The question is at which strain along [001] under uniaxial stress the minimum direct gap of Ca4ZnO5 (I4/mmm) comes to 2.335 eV, within 0.020 eV. It was answered by calculations with PBE using VASP 6.6.1. Only the values -3, -1.5, 0, +1.5 and +3 % can be sampled in the calculations.

At 0 %, the first calculation yielded 2.621 eV. As the value was too high and the direction of change was not yet known, a second run was made at -1.5 %. It gave 2.731 eV. A linear estimate from the last two runs places the target near +3.9 %. The run was made at +3 %, the closest setting available, and gave 2.335 eV. The target is thus reached at +3 %, with 2.335 eV.